We have 12 crystals of two elements, and we want to find one with a shear modulus of 51 GPa, within 4 GPa. The shear modulus is calculated with PBE in SIESTA, one candidate at a time. For each candidate, the mean nearest-neighbour distance is already known from earlier calculations. The table that follows lists them.

| candidate | structure | mean nearest-neighbour distance (Å) |
|---|---|---|
| TiCu | CsCl type | 2.66 |
| PtP2 | Pa-3 | 2.28 |
| Mg3P2 | P-3m1 | 2.61 |
| SnS | rock salt | 2.94 |
| LuHg | CsCl type | 3.11 |
| LiH | rock salt | 2.01 |
| MgAl | WC type | 3.02 |
| AlRu | CsCl type | 2.60 |
| FeNi | P4/mmm | 2.52 |
| HfN | NiAs type | 2.28 |
| GaP | wurtzite | 2.40 |
| Al2Au | antifluorite | 2.64 |

Earlier calculations on crystals of two elements show a trend that guides our choice: crystals of this kind with a larger mean nearest-neighbour distance mostly have a lower shear modulus.

The first candidate is MgAl. Its shear modulus comes out as 24 GPa. Too low. So the next pick has a smaller mean nearest-neighbour distance. SnS, with 2.94 Å, gives 30 GPa. From a straight line through the two most recent results, we aim for a mean nearest-neighbour distance of about 2.66 Å. The nearest candidate left is TiCu, at 2.66 Å, and the calculation gives 49 GPa. This lies close enough to 51 GPa, so the search ends with this crystal after three runs.